## Screening crystals that contain aluminium by band gap

Goal: find which of 14 crystals that contain aluminium has a band gap of 1.53 eV, within 0.09 eV. We calculate the band gap one candidate at a time with PBE in GPAW.

Earlier calculations give the mean nearest-neighbour distance for all candidates, collected in this table.

```
candidate,mean nearest-neighbour distance (Å)
Y2Al3BN6 (P3m1),1.8930
AlInSbAs (Pmn2_1),2.5795
YAlN2 (R3m),2.0047
YAl2 (cubic Laves),2.9444
Al2GaSb2As (Imm2),2.5607
La2YAlO6 (P4/mmm),2.1282
ScAl2BiO6 (R3),1.9752
AlCoNiRu (F-43m),2.5217
TiAl (CsCl type),2.7587
AlTlO2 (Fd-3m),2.1583
VAlCu4O8 (P2/m),1.9067
AlSb (Pmmn),2.8664
Al2PN (P3m1),2.0408
Al6AsP5 (P-4m2),2.3975
```

For crystals that contain aluminium, past results show mean nearest-neighbour distance and band gap mostly moving in opposite directions: a larger mean nearest-neighbour distance, a smaller band gap. That steers the search.

YAlN2 goes first and gives 1.77 eV.

Since the value exceeds the target, the next candidate is La2YAlO6, whose mean nearest-neighbour distance is larger at 2.1282 Å. Its result is 1.89 eV.

That went the wrong way for La2YAlO6. Mean nearest-neighbour distance clearly isn't the whole story, but the search goes on. Since the value exceeds the target, the next candidate is AlTlO2, whose mean nearest-neighbour distance is larger at 2.1583 Å. Its result is 2.15 eV.

Not what the rule of thumb predicted: AlTlO2 is further off. Mean nearest-neighbour distance isn't everything here. On to the next. Since the value exceeds the target, the next candidate is Al6AsP5, whose mean nearest-neighbour distance is larger at 2.3975 Å. Its result is 1.47 eV.

That settles it: this is the crystal we were looking for.